We searched for the share of Ga replaced by Al that gave Ga5Sb4As (Cm) a lattice parameter a of 14.2506 Å, within 0.0030 Å. The calculations used PBEsol in SIESTA. Runs were possible only at 0, 20, 60, 80 and 100 %.

A first run at 100 % came out at 14.2754 Å. The first run had used the setting at one end of the range. Its result was too high. Only settings on one side were left. The next was 60 %. It gave 14.2516 Å. This lay within the tolerance of the target, so we stopped.